The question is at which strain along a shortest lattice vector under uniaxial stress the minimum direct gap of ZrHfTeO3 (single layer) reaches 1.451 eV, within 0.010 eV. It is answered by calculations with PBE in CP2K. At settings other than -1, 0, +1 and +2 %, no runs could be done.

The first run, at 0 %, gives 1.385 eV.

As the value is too low and its dependence on the setting is not yet known, a second calculation is performed at +2 %. It yields 1.197 eV.

A straight line through the last two runs reaches the target at about -0.7 %. The nearest available setting is -1 %, which gives 1.455 eV.

Since this value satisfies the tolerance, the search terminates after three runs.

The runs are summarized below in the order in which they were performed.

```
strain (%)	minimum direct gap (eV)
0	1.385
2	1.197
-1	1.455
```